## Adjustment of thickness of a film with (10-10) faces to a target minimum direct gap in InN (wurtzite)

For InN (wurtzite), the thickness of a film with (10-10) faces is sought at which the minimum direct gap equals 0.23 eV within a tolerance of 0.03 eV. The calculations use LDA in SIESTA. All calculations use structures relaxed beforehand with r2SCAN. At settings other than 6.1, 9.2, 12.3 and 15.3 Å, no runs could be done.

The first run, at 6.1 Å, gives 0.78 eV. The first run was made at one end of the available range of settings, and its value was too high. Only settings on one side therefore remain, and the next run, at 9.2 Å, gives 0.45 eV. The change was in the right direction but insufficient, so the setting is moved further to 15.3 Å. This gives 0.24 eV. This lies within the tolerance, and the search ends after three runs.